Using PBEsol in VASP, we calculate the formation energy of 14 crystals that contain zinc one after another until one reaches −0.3463 eV/atom within 0.0500 eV/atom. For each candidate, the mean nearest-neighbour distance is known from earlier calculations and appears in the table below.

| candidate | mean nearest-neighbour distance (Å) |
|---|---|
| ZnGa4CdSe8 (C2) | 2.42 |
| ZnO (rock salt) | 2.14 |
| Zn5Cd2Ni5 (P-3m1) | 2.50 |
| ZnCoO2 (P-6m2) | 1.94 |
| Zn3BeSe4 (P3m1) | 2.36 |
| MgZn2Se3 (Immm) | 2.63 |
| ZnFeCo4O8 (R3m) | 1.91 |
| Zn2AlCu5 (I4/mmm) | 2.55 |
| V2Zn5Al (C222) | 2.65 |
| Mg3Zn3Se2S4 (R3) | 2.37 |
| Zn3Ni3Ge2 (Pm) | 2.50 |
| NaZnCuTe2 (P-4m2) | 2.72 |
| ZnCuS2 (C2/m) | 2.31 |
| Zr4ZnGeC2 (P-6m2) | 2.44 |

We rely on earlier results for crystals that contain zinc, in which a larger mean nearest-neighbour distance mostly accompanies a higher formation energy, to select among the candidates.

For ZnCoO2, the first candidate, we obtain a formation energy of −0.9627 eV/atom.

To bring the value up, we select ZnCuS2, whose mean nearest-neighbour distance of 2.31 Å is larger, and obtain −0.3155 eV/atom.

This crystal therefore matches the target of −0.3463 eV/atom, and the search stops after two runs.